## Finding the biaxial strain in the (100) plane that gives YVO4 (I4_1/amd) the wanted volume per atom

Task: find the biaxial strain in the (100) plane at which the volume per atom of YVO4 (I4_1/amd) reaches 13.293 Å³, within 0.040 Å³. We answer this with PBEsol calculations in GPAW 26.7.0. You can run the calculation at -2, -1, 0, +1 and +2 %, but at no other setting.

Run 1 is at 0 %. We get 13.089 Å³.

So far the result is too low. We use a known fact here: stretching a crystal usually gives it more volume. This points to +2 %, which gives 13.471 Å³.

From the last two runs, a straight line points to about +1.1 %. We use +1 %, the nearest available setting. The result is 13.280 Å³.

We are close enough to 13.293 Å³ now, so we stop. In total we made three runs.